Screening films that contain bromine by electron affinity

Problem: which of 8 films that contain bromine has an electron affinity of 3.13 eV, within 0.08 eV? The electron affinity is calculated with SCAN in VASP, one candidate at a time. The crystal structures were relaxed beforehand with another method, PBEsol. The band gap of each candidate is known from earlier calculations:

| candidate | crystal structure | film | band gap (eV) |
|---|---|---|---|
| CsVBr3(11-20) | P6_3/mmc | 7.5 Å | 1.7 |
| LiBr(001) | rock salt | 10.8 Å | 5.8 |
| BaBiBrO2(100) | I4mm | 4.1 Å | 3.0 |
| Ca2SbBr(11-20) | P-6m2 | 10.6 Å | 1.5 |
| Ca2BrN(11-20) | R-3m | 7.3 Å | 1.5 |
| CsBr(110) | CsCl type | 15.0 Å | 4.7 |
| LiAlBr4(100) | Cmmm | 16.8 Å | 1.2 |
| RbBr(001) | rock salt | 17.0 Å | 4.9 |

For films that contain bromine, earlier results suggest that a larger band gap mostly comes with a smaller electron affinity. The candidates are picked with this in mind. First comes BaBiBrO2(100). Its electron affinity is 2.78 eV. The result lies below the target, so CsVBr3(11-20), whose band gap is smaller at 1.7 eV, is tried. It gives 2.13 eV. With CsVBr3(11-20), the result moved away from the target, which the rule of thumb did not predict. Band gap is not everything, and the search continues. To bring the value up, LiAlBr4(100) is taken next, since its band gap is smaller (1.2 eV). The result is 5.19 eV. That is too high, so a crystal with a larger band gap comes next: Ca2SbBr(11-20), with a band gap of 1.5 eV. It gives 3.11 eV. That matches the target of 3.13 eV, and the search stops after four runs.